At what share of Cl replaced by Br does CsMgCl3 (R-3m) reach a longitudinal speed of sound of 3.13 km/s, within 0.03 km/s? Calculations with SevenNet-0 in SevenNet can answer that, as follows. Of all the settings one might want, only 11.1, 55.6, 77.8 and 100 % can actually be computed.

Starting at 55.6 %, the calculation gives 2.82 km/s. That is too low, and from one run alone it is not clear which way to go, so a second run is made at 77.8 %. It gives 2.63 km/s. From a straight line through the two most recent results, the target should be at about 19 %. The run at 11.1 %, as close as possible to that, gives 3.13 km/s. That counts as a match for the target, and the search is finished after three runs.